Which of 12 crystals that contain oxygen has a band gap of 3.116 eV within 0.200 eV? Candidates are calculated one at a time with r2SCAN+D3(BJ) in VASP. The crystal structures were relaxed beforehand with a different method, PBE.

Known mean atomic mass for all candidates:

| candidate | mean atomic mass (u) |
|---|---|
| ZnCd3O4 (P-43m) | 58.3 |
| RbTlBi2O4 (C2) | 96.5 |
| AlInO3 (R3c) | 38.0 |
| LaSn2PbO6 (R32) | 68.0 |
| SiO2 (I4/mmm) | 20.0 |
| MgO (P6_3/mmc) | 20.2 |
| In2CdSnO6 (P-6m2) | 55.7 |
| SnO2 (P6_222) | 50.2 |
| K2CO3 (C2/c) | 23.0 |
| Ca2SiCO6 (R32) | 21.6 |
| SnSiO4 (P2) | 35.1 |
| SnO2 (I4_1/amd) | 50.2 |

Earlier results for crystals that contain oxygen show that a higher mean atomic mass mostly goes with a smaller band gap. This guides the choice among crystals that contain oxygen.

1. The first candidate is Ca2SiCO6, with a band gap of 4.333 eV.
2. Since the value exceeds the target, SnSiO4 is chosen next for its higher mean atomic mass of 35.1 u. Result: 3.239 eV.

This crystal meets the target of 3.116 eV within tolerance. The search ends after two runs.